At which biaxial strain in the (001) plane does the band gap of B2SbAs (P-4m2) reach 0.78 eV within 0.01 eV? Determined by calculations with r2SCAN in GPAW. Before these calculations, all structures were relaxed with PBEsol. The available settings are limited to -2.25, -1.5, -0.75 and 0 %.

The first run, at 0 %, gives 0.96 eV. With the value from the extreme setting too high, the search moves inward to -0.75 %, which gives 0.89 eV. A straight line through the last two results points to about -1.93 %. The nearest setting, -2.25 %, gives 0.68 eV. By a straight line through the last two runs, the target lies at about -1.54 %. Run at -1.5 %, the nearest available: 0.79 eV. That matches 0.78 eV within tolerance, and the search stops here, after four runs.

The table lists every run in the order performed.

| strain (%) | band gap (eV) |
|---|---|
| 0 | 0.96 |
| -0.75 | 0.89 |
| -2.25 | 0.68 |
| -1.5 | 0.79 |